It is to be found which of 12 crystals that contain antimony reaches a density of 6.276 g/cm³ to within 0.100 g/cm³. For this, PBE+D3(BJ) calculations in Quantum ESPRESSO 7.5 are run on one candidate at a time.

The mean atomic mass of each candidate is already known and is listed below.

| candidate | structure | mean atomic mass (u) |
|---|---|---|
| GaSbTe2Se | R3m | 105 |
| B6SbN5 | Amm2 | 21 |
| Hg6SbP | P-6m2 | 170 |
| InSb2S4Cl | C2/m | 65 |
| AlBSbP | R3m | 48 |
| Bi2Sb2Te4SeS | Cm | 128 |
| BiSb | zinc blende | 165 |
| GaSbN2 | P3m1 | 55 |
| InSbS3 | R3m | 67 |
| K2Be2SbAs | P-6m2 | 49 |
| CuSbSe2 | Pnma | 86 |
| SbAs3 | Pm | 87 |

Among crystals that contain antimony, a higher mean atomic mass has mostly been found together with a higher density in earlier results. The choice of the next candidate is guided by this. A first calculation was made for AlBSbP, giving 4.118 g/cm³. Since the result was too low, CuSbSe2 was chosen next for its higher mean atomic mass of 86 u. A value of 6.197 g/cm³ was obtained. The result matches the target, 6.276 g/cm³, and this crystal is accepted. The search is completed after two runs.